The question was which biaxial strain in the (0001) plane gave YCu5 (P6/mmm) a density of 8.27 g/cm³, within 0.01 g/cm³. It was answered with calculations using LDA in VASP. Calculations could be carried out only at -1.5, -1, -0.5 and 0 %.

The first run, at 0 %, gave 8.13 g/cm³. Because stretching a crystal usually lowers its density, a result that was too low indicated which side to search next. The workflow ran -0.5 % and obtained 8.18 g/cm³. The last two runs, joined by a straight line, pointed to about -1.40 %. At -1.5 %, the closest available setting, the result was 8.27 g/cm³. This value was accepted as within the tolerance, which ended the search.